We want to find the pressure at which Si4GeC5 (Cm) has a volume per atom of 10.242 Å³, within 0.030 Å³. The runs are done with PET-OMat-S in UPET. Keep in mind that calculations are available only at 0, 4, 8 and 12 GPa, so the answer has to be one of these settings.

The first run, at 0 GPa, gives 10.800 Å³. So far the result is too high. Recall that pressure lowers the volume per atom. Following that, we try 8 GPa next and obtain 10.407 Å³. A linear estimate from the last two points puts the target near 11.4 GPa. We take the closest setting, 12 GPa, and obtain 10.238 Å³. This is within the tolerance, so the search stops here.